Search among crystals of space group Pm that contain nitrogen for a target band gap

Sought is the crystal among 12 crystals of space group Pm that contain nitrogen with a band gap of 1.27 eV, within 0.10 eV. The band gap is calculated one candidate at a time with PBEsol in GPAW. All structures had been relaxed with r2SCAN before the values were calculated.

The mean atomic mass, already known for each candidate, is listed below.

| candidate | mean atomic mass (u) |
|---|---|
| Al4SbPN2 | 36 |
| Sc3Ga3In2N8 | 43 |
| Sc3Ga2In2AsN8 | 43 |
| In3BN4 | 51 |
| Hf3Ge3N8 | 62 |
| Ge3Sn3N8 | 49 |
| Si5GeN8 | 23 |
| Si3Ge3N8 | 30 |
| ZrHfTiRuN4 | 59 |
| NbW2CN2 | 83 |
| Si2SnN4 | 33 |
| YScInN3 | 48 |

Among crystals of space group Pm that contain nitrogen, a higher mean atomic mass has mostly been found together with a smaller band gap in earlier calculations, and the search is guided accordingly. The search starts with NbW2CN2, for which 0.00 eV is obtained. The result is too low. Hf3Ge3N8, whose mean atomic mass is lower at 62 u, follows and gives 1.30 eV. This crystal is therefore the one that was sought, and the search ends.